### Searching crystals that contain lithium for a given volume per atom

This brief searches 11 crystals that contain lithium for one whose volume per atom is 8.62 Å³, to within 0.80 Å³. Each candidate is calculated in turn with PBE, using VASP. Already available for all candidates is the mean atomic mass, shown in the table.

| candidate | mean atomic mass (u) |
|---|---|
| CsLiIr (P4/nmm) | 110.69 |
| LiBe (P-1) | 7.98 |
| LiH2 (Fddd) | 2.99 |
| Li4TmGe (Pmmm) | 44.89 |
| CaLiF3 (P4/mbm) | 20.80 |
| LiPb2 (P6/mmm) | 140.45 |
| Li2B (I4/mcm) | 8.23 |
| Li7S (Fm-3m) | 10.08 |
| LiCl (P-6m2) | 21.20 |
| LiRu (CsCl type) | 54.00 |
| Li2BeS2 (P3m1) | 17.40 |

Among crystals that contain lithium, a higher mean atomic mass mostly goes with a larger volume per atom, according to earlier results. The search uses this to choose the next candidate.

Calculating Li7S first gives a volume per atom of 16.82 Å³.

This is too high, so a crystal with a lower mean atomic mass is tried next: LiH2, whose mean atomic mass is 2.99 u. It gives 6.77 Å³.

This is too low, so a crystal with a higher mean atomic mass is tried next: Li2B, whose mean atomic mass is 8.23 u. It gives 10.89 Å³.

Since the value is too high, we turn to LiBe, with a lower mean atomic mass of 7.98 u. The result is 10.57 Å³.

No match was found. The expected mean atomic mass lies between 2.99 u and 7.98 u, based on the results collected and on the rule that steered the search. None of the candidates not yet tried falls inside this interval. The one that came closest was LiH2, with 6.77 Å³.